Lattice parameter b of Ta2Nb2C3 (R3m) as a function of share of Nb replaced by Mo

The aim is to find the share of Nb replaced by Mo for which Ta2Nb2C3 (R3m) has a lattice parameter b of 3.1180 Å, with a tolerance of 0.0020 Å. Each run is a calculation with PET-OMat-S in UPET 0.3.1. Keep in mind that runs exist for 0, 25, 50, 75 and 100 % only.

A first calculation at 0 % yields 3.1537 Å. The first run was made at an extreme setting, and the result was above the target. Only one side of the range is left to try. With 25 % the value is 3.1420 Å. A straight line through the two latest points meets the target at roughly 76 %, so the next run is at the nearest available setting, 75 %. It yields 3.1172 Å. With this result the target of 3.1180 Å is met, and the search ends.